The strain along [100] under uniaxial stress required for a prescribed minimum direct gap in AlH3 (Pnnm)

This search targets a minimum direct gap of 3.111 eV (within 0.007 eV) for AlH3 (Pnnm) by varying the strain along [100] under uniaxial stress. All runs use PBEsol in VASP 6.6.1. The settings available to me were -1, 0, +1 and +2 %, and I have no results in between.

I begin at -1 %, where I find 3.210 eV.

My first result, obtained at one limit of the settings, exceeded the target. With only one direction left to explore, I ran +1 % next and obtained 3.114 eV. This matches the target of 3.111 eV within the tolerance, so I stopped the search after two runs.